The aim is to find the share of Zn replaced by Be that brings the mean nearest-neighbour distance of ZnTe (zinc blende) to 2.494 Å, within 0.010 Å. Each run is a PBEsol calculation in VASP 6.6.1. For reference, the available settings are 0, 25, 50, 75 and 100 %, and no others.

Starting at 25 %, the calculation gives 2.522 Å.
This is too high. One run does not show which way to go, so a second run is made at 75 %. It gives 2.466 Å.
A linear estimate from the last two runs puts the target near 50 %. The closest setting that can be used is 50 %, and it gives 2.496 Å.
This lies within the tolerance, so the search ends after three runs.